Finding the strain along [110] under uniaxial stress that gives GeSn3C2 (I-4m2) a chosen volume per atom

Target: a volume per atom of 19.544 Å³ for GeSn3C2 (I-4m2), within 0.010 Å³. The setting to vary is the strain along [110] under uniaxial stress. All runs use PET-OMAD-S in UPET. The search is limited to -2, -1, 0, +1 and +2 %. Runs cannot be made at any other setting.

First run: at 0 %, the value is 19.511 Å³. So far the result is too low. Since stretching a crystal usually gives it more volume, the search moves to +2 %. That run gives 19.652 Å³.

The runs at 0 % and +2 % lie on either side of the target. The setting +1 % lies between them. There the value is 19.581 Å³. The search ends without a match. The results for 0 % and +1 % bracket 19.544 Å³. No setting lies between them. Neither is close enough. The best is 0 %, which gives 19.511 Å³. A line through both results crosses the target near +0.5 %.